The band gap of BaMnAsCl (Cm) as a function of biaxial strain in the (001) plane

We searched for the biaxial strain in the (001) plane that brought the band gap of BaMnAsCl (Cm) to 0.65 eV, to within 0.01 eV, using vdW-DF-C09 calculations in SIESTA. Only a fixed set of settings was available for the simulations: 0, +1.2, +2.4 and +3.6 %.

Starting at 0 %, the calculation returned 0.48 eV.
Since the first run, at one end of the settings, had landed too low, the remaining candidates all lay on one side of it. The calculation at +2.4 % followed and returned 0.65 eV.
The value was within the tolerance of the target, which ended the search after two runs.